**ScAl2N3 (Cm): choosing the strain along [100] under uniaxial stress to reach a given mean nearest-neighbour distance**

The question here is at which strain along [100] under uniaxial stress the mean nearest-neighbour distance of ScAl2N3 (Cm) reaches 1.9357 Å, within 0.0006 Å. I answered it with SevenNet-0 calculations in SevenNet 0.13.0. Only a fixed set of settings could be run, namely -1.2, 0, +1.2 and +2.4 %.

I began at 0 %, which gave 1.9313 Å.

It is known that stretching a crystal usually moves its atoms apart. Because the current value was too low, this pointed to +1.2 % as the next setting, and the run there gave 1.9353 Å. This is within the tolerance, so the search ended there after two runs.